Exercise: search 8 crystals of space group Imm2 for a band gap of 1.7 eV. The tolerance is 0.1 eV. We calculate one candidate at a time with PBE+SOC in VASP 6.6.1. Before these calculations, all structures had been relaxed with PBEsol. Each candidate's mean atomic mass is given below. These values are known before the search begins.

\begin{tabular}{lr}
\hline
candidate & mean atomic mass (u) \\
\hline
ZrHfW2Mo2 & 138.22 \\
Ge9Sn & 77.24 \\
Be4CdSe4S & 49.64 \\
Be4PbSe4S & 59.12 \\
Ge9Pb & 86.09 \\
Be4HgSe4S & 58.46 \\
SiGe9 & 68.18 \\
MgBe4Se4S & 40.83 \\
\hline
\end{tabular}

For crystals of space group Imm2, earlier results link the mean atomic mass to the band gap. A higher mean atomic mass mostly comes with a smaller band gap. The search follows this trend.

1. We start with MgBe4Se4S. The calculation gives 2.4 eV.
2. Too high. Next comes Be4PbSe4S, with a higher mean atomic mass of 59.12 u. It yields 0.2 eV.
3. A linear estimate from the last two results suggests a mean atomic mass of about 46.65 u. Among those left, Be4CdSe4S is nearest, at 49.64 u. Its result is 2.3 eV.
4. From the last two points, a straight line predicts a mean atomic mass of roughly 52.35 u. The nearest remaining crystal is Be4HgSe4S, with 58.46 u. It yields 1.7 eV.

The value matches the target within the tolerance. This crystal is the one sought, found after four runs.